The Fermi velocity of AgO (P4_2/mmc) depends on the biaxial strain in the (001) plane. The setting at which it reaches 3.723 ×10⁵ m/s, within 0.009 ×10⁵ m/s, is located here by calculations with PBEsol in FLEUR MaX-R8.1. Only the settings -0.75, 0, +0.75 and +1.5 % are accessible to calculation.

A first calculation at 0 % yields 3.608 ×10⁵ m/s. This is too low. Since a single run does not show in which direction to proceed, a second run is made at +1.5 %. It gives 3.724 ×10⁵ m/s. The deviation from the target is within the tolerance, and the search ends here.